Using PET-OMat-S in UPET, I searched for the share of Mo replaced by W at which TaMo3CN3 (P3m1) has a volume per atom of 10.41 Å³, within 0.01 Å³. The answer has to come from runs at 0, 33.3, 66.7 and 100 %, as I cannot run at any other setting.

I started at 100 %, which gives 10.56 Å³. My first run used a setting at one end of the range, and its value came out too high. That leaves only the settings on one side, so I ran 33.3 % next. It gives 10.46 Å³. The last step went the right way but not far enough, so I ran 0 %, further on. It gives 10.41 Å³. With this result the search is finished, after three runs in total.